Which of 13 crystals that contain titanium has a formation energy of -1.4405 eV/atom, within 0.0600 eV/atom? We answer this one candidate at a time. Each calculation uses PET-OMat-S in UPET 0.3.1. The volume per atom of every candidate is known from earlier calculations. It is shown below.

```
candidate     structure  volume per atom (Å³)
HfTiNb2C4           R3m                 11.39
HfTi3C2N2          Pmm2                 10.53
Ti4MoN5            R-3m                  9.70
Ti2CoCu            P4mm                 13.78
Ti2SnP         P6_3/mmc                 18.13
Ti4GeSn2C            Pm                 19.28
Zr2Hf3Ti2Si5         C2                 17.67
TiCo2Bi         Heusler                 15.08
TiRu4Mo3           Cmmm                 14.77
TiAg3          P6_3/mmc                 17.62
Zr2Ti2Si3Ge          Pm                 16.76
TiCo3C            Pm-3m                 10.58
Hf2TiC3          I4/mmm                 11.84
```

For crystals that contain titanium, volumes per atom and formation energies mostly rise together in earlier results. So a larger volume per atom points to a higher formation energy. The choice follows this rule. The search begins with Ti2SnP. It gives -0.8189 eV/atom. The result lies above the target. So we move to a smaller volume per atom. Ti2CoCu, with 13.78 Å³, gives -0.1565 eV/atom. Ti2CoCu did not behave as expected. Its value moved away from the target. The volume per atom alone does not decide the result. We continue. Next is HfTi3C2N2, whose volume per atom of 10.53 Å³ is smaller. Its result is -1.3775 eV/atom. The value is too high. We choose Ti4MoN5, whose volume per atom is smaller, at 9.70 Å³. It returns -1.4664 eV/atom. This crystal meets the target of -1.4405 eV/atom. The search stops here.